Setting the energy above the undeformed crystal of MgSe (rock salt) by adjusting the shear strain ε_xy

I ask at which shear strain ε_xy the energy above the undeformed crystal of MgSe (rock salt) reaches 4.5 meV/atom, within 0.2 meV/atom, and answer this with PBEsol calculations in the unnamed code. The settings available to me were +0.29, +0.57, +0.86, +1.14, +1.43, +1.71 and +2 %, and I have no results in between.

My first run, at +0.86 %, gives 0.8 meV/atom. At this point my result was too low. It is known that the energy rises as the crystal is deformed further, so the next setting I chose was +1.14 %, and it yielded 1.4 meV/atom. The last step helped but did not go far enough. A run further on, at +1.71 %, yields 3.2 meV/atom. The last step went in the right direction but not far enough, so I continue to +2 %. This gives 4.4 meV/atom. This is close enough to 4.5 meV/atom to meet the tolerance, and I stopped there.